For ZnSnO2 (P4mm), the band gap should reach 1.304 eV, give or take 0.020 eV. The setting varied is the pressure, and each run uses PBE+D3(BJ) in GPAW. Runs are available only at the following settings: 0, 0.5, 1, 1.5 and 2 GPa.

The search starts at 0 GPa, which gives 1.462 eV. Since the first value, taken at one end of the available settings, was too high, the remaining candidates all lie on a single side. Next comes 1 GPa, and it gives 1.244 eV.

A linear estimate from the last two runs points to about 0.72 GPa. The run is made at 0.5 GPa, the nearest available setting, and yields 1.349 eV. No setting meets the tolerance. The target of 1.304 eV lies between the results for 0.5 GPa and 1 GPa, but neither is close enough. The closest is 0.5 GPa, with 1.349 eV. A straight line between the two results reaches 1.304 eV at about 0.71 GPa.

The table below lists all of these runs in the order in which they were made.

```
pressure (GPa)  band gap (eV)
0                       1.462
1                       1.244
0.5                     1.349
```